## Finding the pressure that gives Mo2P3F3 (Cmmm) its wanted volume per atom

This search targets a volume per atom of 19.49 Å³, within 0.10 Å³, for Mo2P3F3 (Cmmm). The variable is the pressure, and PET-MAD-S 1.6 calculations in UPET 0.3.1 supply each value. We restrict the runs to 0, 1.5, 3 and 6 GPa, and no intermediate settings are computed.

A first run at 0 GPa returns 20.33 Å³. The current result is too high, and pressure lowers the volume per atom. The next run therefore uses 1.5 GPa and yields 20.03 Å³.

Drawing a straight line through the two latest results puts the target near 4.2 GPa. At 3 GPa, the closest setting on offer, the result is 19.74 Å³. The last step helps but does not reach the target. Moving on to 6 GPa yields 19.22 Å³. Neither 3 GPa nor 6 GPa brings the result within the tolerance, although the target of 19.49 Å³ lies between their values. The search therefore reports 3 GPa as the closest, with 19.74 Å³, and estimates from a straight line between the two that the target lies at about 4.4 GPa.